Searching crystals of space group C222 for a given band gap

Using rSCAN in VASP, we go through 13 crystals of space group C222 one at a time, looking for a band gap of 1.96 eV within 0.20 eV. The structures used here had already been relaxed with PBE.

Here are the candidates with their known mean atomic mass:

| candidate | mean atomic mass (u) |
|---|---|
| Al6Sb4AsP | 63 |
| HfSi2O6 | 37 |
| Si2GeO6 | 25 |
| HfTi2SnS8 | 54 |
| W2MoSi6 | 70 |
| In8AuPd | 122 |
| In8NiAu | 117 |
| In8CuAu | 118 |
| Sn2CO6 | 38 |
| MgZn3Cd2O6 | 45 |
| Hf2GeO6 | 58 |
| In8AgAu | 122 |
| Sn2Te6C | 113 |

We can use a trend from earlier results. For crystals of space group C222, the band gap is mostly smaller where the mean atomic mass is higher.

First up is HfSi2O6, with a band gap of 5.41 eV.

Since the result is above the target, we pick Sn2Te6C, with a higher mean atomic mass of 113 u. Result: 0.00 eV.

That is too low, so next we take a crystal with a lower mean atomic mass: W2MoSi6, whose mean atomic mass is 70 u. It gives 0.00 eV.

The value is too low. Going to a lower mean atomic mass, the next candidate is Sn2CO6 at 38 u, giving 2.03 eV.

This is the crystal we were looking for, found after four runs.